# Finding the pressure that gives Cu6Pt (R-3m) a chosen volume per atom

This search looks for the pressure that gives Cu6Pt (R-3m) a volume per atom of 12.032 Å³ ± 0.060 Å³. The runs are made with MEAM in LAMMPS. Runs are possible only at 0, 2.5, 5 and 10 GPa.

The first run is at 10 GPa and gives 11.845 Å³. So far the value is too low. It is known that pressure lowers the volume per atom. This points to 5 GPa as the next setting. The result is 12.150 Å³. No setting meets the target. The target 12.032 Å³ falls between the results for 5 GPa and 10 GPa, which are neighbours. Both miss the tolerance. The nearer one is 5 GPa, at 12.150 Å³. Linear interpolation gives about 6.9 GPa.